# Search over pressure for a specified lattice parameter b of TaVSi2 (Pmmm)

The aim is to establish, by LDA calculations in GPAW, the pressure at which the lattice parameter b of TaVSi2 (Pmmm) equals 3.727 Å to within 0.003 Å. Calculations can only be run at the following settings: 0, 5, 10 and 20 GPa.

The first run, at 0 GPa, gives 3.761 Å. With the current result too high, the search moves to 5 GPa, because pressure usually shortens the lattice parameters. The new value is 3.744 Å. Drawing a straight line through the two most recent results puts the target near 10.0 GPa. At 10 GPa, the closest available setting, the result is 3.729 Å. This is within tolerance of the target, so the search ends after three runs.